The question is at which biaxial strain in the (0001) plane the in-plane stress of Cd4Te3Se (P3m1) reaches 1.066 GPa, within 0.100 GPa. We answer it with PET-OMAD-S calculations in UPET 0.3.1. For this question, the choice is limited to -2, -1, +1 and +2 %, since those are the only settings at which runs are possible.

Run 1 is at -1 % and yields -0.738 GPa. The current value is too low, and more stretching needs more tensile stress. This points to +2 % as the next setting. The run gives 1.349 GPa.

Between -1 % and +2 % the value crosses the target, so we run at +1 % and get 0.703 GPa. Neither +1 % nor +2 % gives a result within the tolerance, although the target of 1.066 GPa falls between them and no setting lies in between. The nearer one is +2 %, with 1.349 GPa. Linear interpolation suggests the target would be reached at about +1.6 %.